The task is to find, among 8 single layers that contain bromine, a crystal with an ionisation energy of 6.014 eV, within 0.050 eV. Each candidate is calculated in turn with PBEsol in VASP 6.6.1.

Here is the band gap of each candidate, as found in earlier calculations.

```
candidate  band gap (eV)
MnCdBr4              1.6
MgGeBr6              1.7
MgNiBr3Cl            0.8
AgSbBr4              1.3
InBr3                3.0
Mg2PbBr6             3.3
CaMg2Br6             4.6
MgMnBr4              1.6
```

Among single layers that contain bromine, a larger band gap has mostly gone with a higher ionisation energy in earlier results, which helps us decide what to try.

Our first calculation is for AgSbBr4, and it gives an ionisation energy of 5.884 eV. We need to go up, so we try a larger band gap: MnCdBr4 at 1.6 eV, which gives 5.991 eV. That lies close enough to 6.014 eV, so this is the crystal the search was meant to find.